Question: at what biaxial strain in the (001) plane does the volume per atom of Ca3PCl3 (Pm-3m) reach 24.13 Å³, within 0.10 Å³? I answered this with PBEsol calculations in VASP. Only -3, -1.5, 0, +1.5 and +3 % can be run, and nothing in between.

At 0 % the result is 25.43 Å³. The last value is too high, and stretching a crystal usually gives it more volume. The next setting is therefore -3 %, with a result of 24.12 Å³. The target was 24.13 Å³, and this result is within the tolerance, which ends the search.